This page records a search among 8 crystals that contain osmium for a density of 18.32 g/cm³, within 0.40 g/cm³. Each candidate is calculated in turn with PBE in the unnamed code. The mean atomic mass is already known for each candidate and is listed below.

```
candidate,mean atomic mass (u)
CdOs3 (Cu3Au type),170.8
TiOs3 (Fm-3m),154.6
NiOs (P4/mmm),124.5
SrOs (CsCl type),138.9
OsSe4 (P6/mmm),101.2
KOs (WC type),114.7
ZrOs3 (P6_3/mmc),165.5
K2Os (antifluorite),89.5
```

Previous calculations on crystals that contain osmium mostly show a higher density for those with a higher mean atomic mass. The search was guided accordingly. TiOs3 is calculated first, and its density comes out as 17.33 g/cm³. The value lies below the target, and a candidate with a higher mean atomic mass is taken: ZrOs3 (165.5 u), which gives 17.31 g/cm³. Against the rule of thumb, ZrOs3 led further from the target, which shows that more than the mean atomic mass matters. The search is continued nonetheless. With the result below the target, CdOs3 is calculated next, as its mean atomic mass of 170.8 u is higher. This yields 18.28 g/cm³. The target of 18.32 g/cm³ is met within the tolerance, so this crystal is the one that was looked for.